### The mean nearest-neighbour distance of ScGaInN3 (Cm) as a function of biaxial strain in the (100) plane

Using Quantum ESPRESSO with PBEsol, we search for the biaxial strain in the (100) plane giving ScGaInN3 (Cm) a mean nearest-neighbour distance of 2.0214 Å, within 0.0010 Å. Any run has to use one of -1.6, -0.8, 0, +0.8 and +1.6 %.

At 0 %, the first result is 2.0256 Å. Next comes -1.6 %, chosen because stretching a crystal usually moves its atoms apart and the value so far is too high. This run gives 2.0158 Å. From a straight line through the two latest results, the target should lie near -0.69 %. The closest setting, -0.8 %, gives 2.0209 Å. The search ends at -0.8 % with 2.0209 Å, after three runs.

The following table gives each run in turn, from first to last.

```
strain (%),mean nearest-neighbour distance (Å)
0,2.0256
-1.6,2.0158
-0.8,2.0209
```